Search over pressure for a target change in volume per atom of Cd6TeSe2S3 (P4/mmm)

This section determines the pressure for which Cd6TeSe2S3 (P4/mmm) has a change in volume per atom of -2.9 %, with a tolerance of 0.3 %. The calculations were done with VASP 6.6.1 at the PBE level. Only the settings 2, 4, 6 and 8 GPa can be run.

Run 1 at 8 GPa gives -9.6 %. The first run used a setting at one end of the range, and its result was too low. Only settings on one side of it remain, so 6 GPa is run next. It gives -7.7 %. A straight line through the last two points meets the target at about 0.9 GPa, so the next run is at 2 GPa, the nearest available setting. It gives -3.0 %. This is within the tolerance, and the search ends.

For reference, the runs are tabulated below in the order in which they were carried out.

| pressure (GPa) | change in volume (%) |
|---|---|
| 8 | -9.6 |
| 6 | -7.7 |
| 2 | -3.0 |